Calculations with PBEsol in VASP 6.6.1 are used to find the pressure at which the density of TiMoSnC (Pmm2) equals 6.785 g/cm³ within 0.020 g/cm³. Runs are restricted to 0, 1.5, 3 and 6 GPa, and the search is confined to these settings.

The search begins at 0 GPa, with a result of 6.577 g/cm³. It is known that pressure raises the density. Because the current value is too low, the next run used 1.5 GPa and obtained 6.683 g/cm³.

Drawing a straight line through the last two results puts the target near 2.9 GPa. The run at 3 GPa, the nearest setting, gives 6.779 g/cm³. This is within the tolerance. The search is complete after three runs.

All runs are collected in the following table in the order they were carried out.

| pressure (GPa) | density (g/cm³) |
|---|---|
| 0 | 6.577 |
| 1.5 | 6.683 |
| 3 | 6.779 |